This entry seeks, among 11 films that contain tungsten, one with a surface energy of 1.634 J/m², within 0.100 J/m². The surface energy is calculated for one candidate at a time with PBE in CP2K.

Earlier calculations give the mean nearest-neighbour distance of each candidate, as listed below.

```
candidate,crystal structure,film,mean nearest-neighbour distance (Å)
NbWSi4(010),P2_1/m,4.6 Å,2.55
WSi2(0001),P6_422,8.9 Å,2.50
TaW2(001),Fmmm,13.5 Å,2.73
Sr2ZnWO6(010),P2_1/c,5.6 Å,1.95
Cs2WCl6(111),Fm-3m,18.3 Å,2.69
WMo2(001),Fmmm,20.0 Å,2.71
W2Si3Ge(010),Amm2,4.6 Å,2.58
WP2(010),Cmc2_1,11.1 Å,2.29
TiW2(001),Fmmm,20.0 Å,2.71
WMo(010),Imma,4.4 Å,2.58
W2Mo(001),Fmmm,13.5 Å,2.70
```

Among films that contain tungsten, a larger mean nearest-neighbour distance has mostly gone with a higher surface energy in earlier results, and the search uses this to choose.

1. A first calculation, for NbWSi4(010), yields 2.103 J/m².
2. Since the result exceeds the target, WP2(010) follows, its mean nearest-neighbour distance being smaller at 2.29 Å. The result is 1.428 J/m².
3. Since the result falls short of the target, WSi2(0001) follows, its mean nearest-neighbour distance being larger at 2.50 Å. The result is 1.948 J/m².

For a target of 1.634 J/m², the results and the search rule narrow the mean nearest-neighbour distance to the range from 2.29 Å to 2.50 Å. No remaining candidate lies in that range. The nearest value found belongs to WP2(010): 1.428 J/m².